Target: a mean nearest-neighbour distance of 2.1068 Å, within 0.0200 Å. Candidates: 9 crystals of space group P3m1. Method: PBEsol+U in Quantum ESPRESSO 7.5, one candidate per run.

The mean atomic mass is already known for every candidate:

```
candidate  mean atomic mass (u)
BaTiO3                     46.6
BaTiSe3                    84.4
HgZnTe2                   130.3
MgZnSeS                    50.2
MgZnO2                     30.4
ZnHgS2                     82.5
Zn2BeSeS2                  47.1
ZnHgSe2                   106.0
BaTiTe3                   113.6
```

Earlier results for crystals of space group P3m1 show that a higher mean atomic mass mostly goes with a larger mean nearest-neighbour distance. This guides the choice.

The search starts with ZnHgSe2, which gives 2.5068 Å. This is too high, so the next candidate has a lower mean atomic mass: MgZnSeS, at 50.2 u. It gives 2.4193 Å. Above the target. Next is MgZnO2, whose mean atomic mass is lower at 30.4 u, giving 1.9753 Å. A linear estimate gives a mean atomic mass of about 36.3 u for the target. Among those left, BaTiO3 with 46.6 u is closest, and its value is 2.1159 Å. The search ends here. This crystal meets the target of 2.1068 Å.